We sought which of 10 crystals that contain carbon has a density of 13.7 g/cm³, within 0.5 g/cm³, calculating the density one candidate at a time with BLYP in the unnamed plane-wave code.

The previously known mean atomic masses of the candidates are collected in the following table.

```
candidate,structure,mean atomic mass (u)
TiC,rock salt,29.94
TaC,rock salt,96.48
SiC,zinc blende,20.05
CO2,I-42d,14.67
WC,rock salt,97.93
WC,WC type,97.93
HfC,rock salt,95.25
SiC,wurtzite,20.05
NbC,rock salt,52.46
ZrC,rock salt,51.62
```

The choice among the candidates is guided by earlier results for crystals that contain carbon, in which a higher mean atomic mass mostly came with a higher density.

Calculated first, NbC has a density of 7.5 g/cm³. With the result below the target, we turned to TaC, whose mean atomic mass of 96.48 u is higher, and found 13.8 g/cm³. As this value agrees with 13.7 g/cm³ within the tolerance, this is the crystal sought, and the search ends here.